To find which of 12 crystals that contain cadmium has a formation energy within 0.07 eV/atom of −1.25 eV/atom, I calculated the candidates in turn with PBE, using VASP 6.6.1.

Earlier calculations give the mean nearest-neighbour distance for each candidate, as follows:

```
candidate     structure  mean nearest-neighbour distance (Å)
ZnCdCu2O4        P4/mmm                                 2.22
AlInCdO4            R3m                                 2.02
CaIn10Cd         P6/mmm                                 3.24
CdSn4Te4S           R3m                                 3.08
Mg2Zn2Cd2SO5         Cm                                 2.06
Cs2CdHgF6         Fm-3m                                 2.48
CdPbSe2          P4/mmm                                 3.00
Cd2AgAu         Heusler                                 2.93
Cs2CdSe2O6         R-3m                                 2.07
CdPbS2           Pmn2_1                                 2.63
Na2CdAu4S4         Ibam                                 2.48
MgZn3CdSe5          R3m                                 2.52
```

From what we already know about crystals that contain cadmium, a higher formation energy usually comes with a larger mean nearest-neighbour distance. That guided the next pick.

First up was Cd2AgAu, at −0.13 eV/atom.

Too high. Next I took ZnCdCu2O4, whose mean nearest-neighbour distance is smaller (2.22 Å), and got −0.68 eV/atom.

That was too high. I tried Mg2Zn2Cd2SO5 next, with a mean nearest-neighbour distance of 2.06 Å, which is smaller, and found −1.49 eV/atom.

Following a straight line through the last two results, the target lies at a mean nearest-neighbour distance of about 2.11 Å. The nearest crystal left is Cs2CdSe2O6 (2.07 Å), and its result was −1.28 eV/atom.

So this one fits, and I did not need to look further.